To identify which of 8 films that contain lead has an ionisation energy of 4.989 eV, within 0.020 eV, candidates are calculated singly with HSE03 in VASP. The calculations used structures previously relaxed with PBEsol. The band gap of each candidate is known from earlier calculations and is listed below.

\begin{tabular}{lrrr}
\hline
candidate & crystal structure & film & band gap (eV) \\
\hline
Pb4SeS3(11-20) & R-3m & 4.2 Å & 2.15 \\
Pb5TeSe2S2(11-20) & R-3m & 4.3 Å & 1.86 \\
PbTe(100) & NiAs type & 8.9 Å & 0.84 \\
Pb2TeS(110) & P4/mmm & 9.4 Å & 0.51 \\
Cd2SnPb2S5(11-20) & R3m & 8.0 Å & 1.84 \\
CdPbSeS(11-20) & R3m & 8.2 Å & 1.78 \\
Pb3SeS2(10-10) & P-3m1 & 14.6 Å & 1.11 \\
PbSe(001) & rock salt & 15.3 Å & 0.97 \\
\hline
\end{tabular}

Among films that contain lead, those with a larger band gap have mostly had a higher ionisation energy in earlier results, and the search uses this as a guide.

The calculation for Cd2SnPb2S5(11-20), chosen first, gives an ionisation energy of 5.114 eV. The value lies above the target, so CdPbSeS(11-20), whose band gap is smaller at 1.78 eV, is calculated next. It gives 5.200 eV. With CdPbSeS(11-20), the result moved away from the target instead of toward it. The band gap evidently does not account for everything, and the search continues. Since the value exceeds the target, a crystal with a smaller band gap is chosen next. This is PbSe(001), at 0.97 eV, which gives 4.596 eV. Too low. Moving to a larger band gap, the next candidate is Pb3SeS2(10-10) (1.11 eV), with a result of 4.983 eV. The result agrees with the target of 4.989 eV within the tolerance. The search ends with this crystal.